Among 9 crystals that contain sulfur, we look for one whose mean nearest-neighbour distance is 1.915 Å, to within 0.020 Å. Each candidate is calculated separately with PET-MAD-S 1.6, using UPET. Each candidate comes with a known mean atomic mass, listed here.

```
candidate          mean atomic mass (u)
Li2Pt3SN8 (R-3m)                   53.1
Li2Bi2Se3S (Imm2)                  87.6
ZnPbSeS (R3m)                      95.9
CaAg2S2 (P-3m1)                    64.0
Zr4Se3S5 (P1)                      63.5
CdPb2SeS2 (P3m1)                  111.7
SnAs2S4 (Pnma)                     56.7
Cd6TeSe4S (Cm)                     95.8
PbSnS2 (R-3m)                      97.5
```

For crystals that contain sulfur, earlier results suggest a simple trend: the mean atomic mass and the mean nearest-neighbour distance tend to rise together, so a higher mean atomic mass mostly means a larger mean nearest-neighbour distance. We let this trend guide the search. For PbSnS2, the first crystal we calculate, the mean nearest-neighbour distance is 2.939 Å. We are above the target, and a crystal with a lower mean atomic mass comes next: Li2Pt3SN8, at 53.1 u. Its result is 1.904 Å. Since this falls within the tolerance, this crystal is the answer, found after two runs.